Target: a Young's modulus of 351 GPa, within 10 GPa, among 10 crystals of four elements. Candidates are computed one by one using LDA in the unnamed code. Each candidate's mean nearest-neighbour distance, from earlier calculations:

```
candidate    structure  mean nearest-neighbour distance (Å)
LiTa2AgO6          R32                               2.0044
LaYAl2O6        P4/mmm                               1.9867
SiGe2SnO8         Cmm2                               1.8345
ZrHfAs3Se         P4mm                               2.7398
MgZn4CdSe6        P3m1                               2.4453
Cs2TaNbO6       P4/mmm                               2.1985
LaScAl2O6       P4/mmm                               1.9617
ScAlGa2O6           R3                               1.9058
GeSnPb2Se4      P4/mmm                               2.9505
Mg2Zn3CdSe6       P31m                               2.4489
```

Among crystals of four elements, a larger mean nearest-neighbour distance has mostly gone with a lower Young's modulus in earlier results. The choice follows this.

First up is Cs2TaNbO6: 321 GPa. Too low. Next is LiTa2AgO6, with the smaller mean nearest-neighbour distance of 2.0044 Å, giving 187 GPa. With LiTa2AgO6, the value went the wrong way, which shows that the mean nearest-neighbour distance is not the only factor. We go on. Since the value is too low, we pick ScAlGa2O6 with its smaller mean nearest-neighbour distance (1.9058 Å) and obtain 266 GPa. Since the value is too low, we pick SiGe2SnO8 with its smaller mean nearest-neighbour distance (1.8345 Å) and obtain 350 GPa. That is within tolerance. This crystal is the one looked for, and the search ends.